# Choosing the pressure for a target density in Ti2InC (P6_3/mmc)

Our goal here: a density of 6.32 g/cm³ for Ti2InC (P6_3/mmc), within 0.03 g/cm³, by choosing the right pressure. All runs are done with PW91 in VASP 6.6.1. Calculations are limited to this set: 0, 3, 6, 9 and 12 GPa.

We start at 0 GPa and get 6.07 g/cm³. It helps to remember that pressure raises the density. Our value is too low, so 3 GPa is the next setting on the right side, and it gives 6.21 g/cm³. Drawing a straight line through the last two results, the target lies near 5.4 GPa. The nearest available setting, 6 GPa, gives 6.34 g/cm³. The result lies within the tolerance, which completes the search.